**Au (fcc): adjusting pressure to reach a set mean nearest-neighbour distance**

At what pressure does Au (fcc) have a mean nearest-neighbour distance of 2.8993 Å, within 0.0030 Å? vdW-DF-cx runs in SIESTA are used to find out. Runs are possible only at 0, 3, 6 and 12 GPa.

At 0 GPa, the first result is 2.9152 Å. The value so far is too high. Since pressure usually brings the atoms closer together, the next setting is 3 GPa. It gives 2.8978 Å. Close enough to 2.8993 Å. The search stops after two runs.